Here we're looking for the share of Se replaced by S that gives PtSnSe4 (single layer) a lattice parameter b of 6.52 Å, within 0.01 Å. The calculations are done with r2SCAN in VASP. Keep in mind that the choices are 0, 25, 50, 75 and 100 %. We can't do a run at any other setting.

Our first run is at 25 %, and it comes out at 6.45 Å.

The value is below the target, but one run doesn't tell us which way to move. At 0 % we get 6.52 Å. This is close enough to 6.52 Å, within the tolerance, so the search is done after two runs.